The task was to identify which of 17 point defects in crystals that contain germanium has a substitution energy of 0.71 eV within 0.08 eV. The substitution energy was computed successively for individual candidates with rVV10 in the unnamed plane-wave code. The distance to the site's neighbours of each candidate, known from earlier calculations, is listed in the following table.

| candidate | crystal structure | defect | mean distance to neighbours (Å) |
|---|---|---|---|
| Ge2Sb4Te7Se | Cm | Cd-doped, cell of 28 atoms | 3.085 |
| GeBiSb3Se7 | P3m1 | Sn-doped, cell of 48 atoms | 2.974 |
| Ge4SnTe4S | R3m | Sb-doped, cell of 30 atoms | 2.804 |
| GeSnI2Br2 | P2/m | Ga-doped, cell of 24 atoms | 3.002 |
| GeAs2Te4 | R-3m | Br-doped, cell of 28 atoms | 3.132 |
| Y2Ge2Te5 | P-3m1 | Sn-doped, cell of 36 atoms | 3.169 |
| Sc2Ge2Te5 | P-3m1 | Al-doped, cell of 36 atoms | 2.977 |
| GeSb2Te2Se2 | R3m | Zn-doped, cell of 28 atoms | 2.967 |
| AuGe2SbTe5 | P3m1 | Al-doped, cell of 36 atoms | 2.904 |
| MgGe2Br6 | P-3m1 | Sb-doped, cell of 36 atoms | 2.958 |
| ScGeSbTe4 | R3m | Mg-doped, cell of 28 atoms | 3.048 |
| Sc2GeSb2Te7 | P3m1 | As-doped, cell of 36 atoms | 2.680 |
| AlGe2SbTe5 | P3m1 | Cd-doped, cell of 36 atoms | 3.061 |
| Ge7SnSe8 | Cm | Cl-doped, cell of 32 atoms | 2.896 |
| Ge4TeSe2S | Pm | I-doped, cell of 32 atoms | 3.063 |
| GeBi2Sb2Te7 | P3m1 | Sn-doped, cell of 36 atoms | 3.191 |
| Sc2GeTe2Se2 | R3m | P-doped, cell of 28 atoms | 2.510 |

For point defects in crystals that contain germanium, earlier results indicate that the substitution energy is mostly lower where the distance to the site's neighbours is larger. The search made use of this relation. The search started with Cl-doped Ge7SnSe8, whose substitution energy comes out as -0.10 eV. Since the result is too low, As-doped Sc2GeSb2Te7, whose distance to the site's neighbours is smaller at 2.680 Å, was calculated next, giving 1.39 eV. A straight line through the two most recent results meets the target at a distance to the site's neighbours near 2.779 Å. The nearest remaining candidate, Sb-doped Ge4SnTe4S with 2.804 Å, gives 0.77 eV. This crystal thus satisfies the target of 0.71 eV within the tolerance and is the one sought.